This section searches 8 crystals of space group P4mm that contain platinum for a net spin moment per atom of 2.28 μB, with a tolerance of 0.05 μB. The calculations use r2SCAN in the unnamed plane-wave code and proceed candidate by candidate. The table below lists the density of states near the Fermi level of each candidate, as known from earlier calculations.

| candidate | DOS within 0.2 eV of the Fermi level (states/eV per atom) |
|---|---|
| Mn3Co3Pt2 | 0.53 |
| FeNi4Pd2Pt | 0.94 |
| Fe5Co2Ni2Pt | 0.66 |
| Fe5Ni2Pd2Pt | 0.67 |
| Mn2Pt3Ir3B2 | 0.38 |
| MnNi4Pd2Pt | 0.96 |
| Mn2Ni3Pt3 | 0.51 |
| CoNi4Pd2Pt | 0.80 |

Among crystals of space group P4mm that contain platinum, a higher density of states near the Fermi level has in earlier results mostly gone together with a smaller net spin moment per atom. The search draws on this tendency.

The search starts with Fe5Co2Ni2Pt. The result is 2.08 μB. The value lies below the target. A lower density of states near the Fermi level is called for, and Mn3Co3Pt2, at 0.53 states/eV per atom, gives 2.28 μB. This lies within the tolerance. This crystal is the one that was sought.